### Screening crystals of space group C2 for a target minimum direct gap

Goal: among 14 crystals of space group C2, find one with a minimum direct gap of 2.509 eV within 0.100 eV. Each candidate is calculated in turn with PBE using VASP.

Known values of the volume per atom, from earlier calculations, for each candidate:

```
candidate     volume per atom (Å³)
Li2HfWO6                     12.60
ZnHg2Te3                     31.78
ZnHg2Se3                     27.25
Ge3Pb2C5                     14.54
Al2Au2TeSe3                  26.44
ZrSi2O6                      16.35
Al2In2SbAs2P                 27.05
LaNb2AlO8                    11.93
HfAg2WO6                     16.72
LuInSi2O7                    12.69
ZnHg2S3                      25.32
Na4SiCO6                     13.19
Y2TaNbO8                     12.55
LaLuTa2O8                    13.01
```

For crystals of space group C2, a larger volume per atom has mostly gone with a smaller minimum direct gap in earlier results. The choice is guided by that.

With ZnHg2Se3 as the starting point, the result is 1.005 eV. Too low. Turning to a smaller volume per atom, the next candidate is HfAg2WO6 (16.72 Å³), which gives 1.404 eV. Below target, so the search moves to a smaller volume per atom: LaNb2AlO8 at 11.93 Å³ gives 2.563 eV. This is the crystal that was looked for. It meets 2.509 eV, and the search needed three runs.